## Matching a wanted electron affinity within films that contain arsenic

To find which of 14 films that contain arsenic reaches an electron affinity of 4.06 eV (within 0.06 eV), I ran HSE06 in VASP 6.6.1 on one candidate after another. I took the crystal structures from an earlier relaxation with r2SCAN and did not relax them again. Here is the band gap for each candidate, taken from earlier calculations:

```
candidate	crystal structure	film	band gap (eV)
Al3GaIn2As3P3(010)	Cm	18.2 Å	1.8
Ga2InSbAs2(100)	Imm2	8.4 Å	1.5
GaAs(001)	Pa-3	3.5 Å	2.4
Al5As3P2(100)	I-4m2	7.9 Å	1.9
B3AsP2(11-20)	P3m1	9.8 Å	1.2
Ga2In3Sb2As3(11-20)	R3m	8.6 Å	1.4
In5AsP3N(010)	Imm2	8.2 Å	1.0
Al5SbAs2P2(010)	Imm2	8.1 Å	1.3
KSn2AsBr2(11-20)	P-6m2	4.2 Å	1.8
In3SbAs2(100)	I-4m2	8.8 Å	1.3
Al7As5N2(110)	–	14 Å, N at the surface	0.6
GaIn4As5(11-20)	R3m	4.2 Å	2.2
Al4GaAsP4(11-20)	R3m	5.8 Å	1.1
AlGa2Sb2As(11-20)	P3m1	6.4 Å	0.7
```

Earlier results for films that contain arsenic suggest that the electron affinity is mostly smaller when the band gap is larger. That guided my choice. The first candidate is Al3GaIn2As3P3(010), and its electron affinity comes out as 3.86 eV. To bring the value up, Ga2InSbAs2(100) is chosen for its smaller band gap (1.5 eV). Result: 3.56 eV. That result for Ga2InSbAs2(100) goes against the trend, so the band gap alone doesn't decide it. I continued from this point. To bring the value up, In5AsP3N(010) is chosen for its smaller band gap (1.0 eV). Result: 4.33 eV. A straight line through the last two results puts the target at a band gap of about 1.2 eV. Of the candidates left, B3AsP2(11-20) comes nearest with 1.2 eV, and it gives 4.71 eV. That result for B3AsP2(11-20) goes against the trend, so the band gap alone doesn't decide it. I continued from this point. With the value too high, the next candidate is Ga2In3Sb2As3(11-20), with a larger band gap (1.4 eV). It yields 3.71 eV. That is too low. The next candidate has a smaller band gap. It is Al5SbAs2P2(010), at 1.3 eV, and it gives 4.01 eV. This crystal is the one I was searching for.